Search among crystals that contain vanadium for a set transverse speed of sound

Among 10 crystals that contain vanadium, one with a transverse speed of sound of 2.02 km/s (tolerance 0.08 km/s) is sought. The transverse speed of sound is calculated candidate by candidate using SevenNet-l3i5 in SevenNet 0.13.0.

The mean nearest-neighbour distance of each candidate, known from earlier calculations, is listed below.

| candidate | structure | mean nearest-neighbour distance (Å) |
|---|---|---|
| Ta3V3C2N | P3 | 2.06 |
| Ti3VO8 | C2/m | 1.95 |
| VRuSi | half-Heusler | 2.46 |
| Ta2NbV2C5 | Immm | 2.18 |
| Ti2VCN2 | I4mm | 2.08 |
| NbVW2 | C2/m | 2.69 |
| TiTa2V2C5 | I4/mmm | 2.12 |
| HfTi2VO8 | P-1 | 1.97 |
| VSiC2 | P6_3mc | 1.89 |
| HfVCN | R3m | 2.15 |

The choice is guided by earlier results for crystals that contain vanadium: in these, the transverse speed of sound is mostly lower where the mean nearest-neighbour distance is larger.

Starting with TiTa2V2C5, the result is 4.23 km/s.

This is too high, so a crystal with a larger mean nearest-neighbour distance is tried next: NbVW2, whose mean nearest-neighbour distance is 2.69 Å. It gives 2.04 km/s.

With this result the crystal sought has been found, and the search ends.